Exercise: search 14 crystals that contain silicon for a maximum zone-centre phonon frequency without LO shift of 446.28 cm⁻¹. The tolerance is 30.00 cm⁻¹. We calculate one candidate at a time with r2SCAN in the unnamed plane-wave code.

Before starting, we collect the mean nearest-neighbour distance of each candidate. These results come from earlier calculations and appear in the table below.

| candidate | mean nearest-neighbour distance (Å) |
|---|---|
| SiGeSn (C2/m) | 2.4720 |
| HfTiSi2S8 (I-4m2) | 2.1937 |
| Sc2Si2O7 (C2/m) | 1.7082 |
| TaWSiC (P3m1) | 2.3055 |
| PtSi2 (fluorite) | 2.4963 |
| WMoSi2Ge2 (P4/mmm) | 2.6230 |
| ZnAg2SiS4 (Pmn2_1) | 2.2537 |
| Si3GeO8 (C2/m) | 1.7723 |
| RuWSi (half-Heusler) | 2.5082 |
| Mg2Si (antifluorite) | 2.7444 |
| Si3Sb4 (P6_3/m) | 2.6223 |
| Ca2Si (Pnma) | 3.0230 |
| HfSiSn2O8 (Cmmm) | 1.9138 |
| ZrNbSi (P3m1) | 2.5718 |

For crystals that contain silicon, earlier results link the mean nearest-neighbour distance to the maximum zone-centre phonon frequency without LO shift. A larger mean nearest-neighbour distance mostly comes with a lower maximum zone-centre phonon frequency without LO shift. The search follows this trend. We start with PtSi2. The calculation gives 301.53 cm⁻¹. We are below the target. We therefore move to a smaller mean nearest-neighbour distance. The candidate TaWSiC has 2.3055 Å and gives 640.13 cm⁻¹. The linear estimate gives a mean nearest-neighbour distance of 2.4147 Å. The best match left is SiGeSn, at 2.4720 Å. The calculation gives 426.25 cm⁻¹. The result agrees with the target 446.28 cm⁻¹ within the tolerance. The search ends with this crystal after three runs.